It is asked which of 9 crystals that contain lead has a shear modulus of 54 GPa, within 2 GPa. The shear modulus is calculated with MACE-MPA-0 in MACE for one candidate at a time. Values of the formation energy are available from earlier calculations for all candidates and are summarised in the following table.

```
candidate                  formation energy (eV/atom)
SnPbCl4 (R-3m)                                 −1.195
Sc2TiPbO6 (Pmn2_1)                             −2.956
Sc2SnPbO6 (R-3)                                −2.508
Pb3SeS2 (Immm)                                 −0.552
NiAuPb4 (I422)                                  0.044
ZnAu2Sn2Pb (R3m)                               −0.122
PbS (NiAs type)                                −0.488
BaPbO3 (cubic perovskite)                      −1.828
SrMnPb2 (I4/mmm)                               −0.023
```

The selection makes use of the observation, from earlier results for crystals that contain lead, that a higher formation energy is mostly accompanied by a lower shear modulus.

A value of 14 GPa results for NiAuPb4, the first candidate. To raise the result, a crystal with a lower formation energy is required, and BaPbO3, with −1.828 eV/atom, is selected. It gives 54 GPa. The result lies within the tolerance of the target, so this is the crystal that was looked for, and the search is concluded after two runs.